**The effective hole mass of crystals that contain iodine: a search for a target value**

Calculations with GLLB-SC in GPAW are used to identify which of 9 crystals that contain iodine reaches an effective hole mass of 0.39 mₑ, within 0.04 mₑ, by taking the candidates one at a time. It should be kept in mind that the geometries come from a prior relaxation with r2SCAN. Each candidate's band gap is available from earlier calculations, and the table that follows sets these values side by side.

```
candidate,band gap (eV)
BaHI (P4/nmm),5.060
Bi2SeSI2 (Pmc2_1),2.866
CuI (zinc blende),2.614
Cu4ICl3 (P-43m),2.316
CsPbI2Br (P4/mmm),2.487
RbI (CsCl type),6.505
CsPbI3 (cubic perovskite),2.420
Cu4I3Cl (P-43m),2.402
KI (rock salt),7.312
```

In earlier results for crystals that contain iodine, a larger band gap has mostly been accompanied by a larger effective hole mass. We use this trend to decide which of the candidates to examine.

The search begins with CsPbI3, which yields 0.17 mₑ.

Since the value lies below the target, we turn to a crystal with a larger band gap, namely Bi2SeSI2 with 2.866 eV, and obtain 1.62 mₑ.

The linear estimate based on the two most recent results is a band gap of about 2.488 eV. CsPbI2Br comes closest among the remaining crystals, at 2.487 eV, and gives 0.18 mₑ.

If the last two results are joined by a straight line, the target falls at a band gap of about 2.542 eV. The nearest candidate still available is CuI, at 2.614 eV, with a result of 0.40 mₑ.

This is within the tolerance around the target of 0.39 mₑ, so the crystal sought has been found.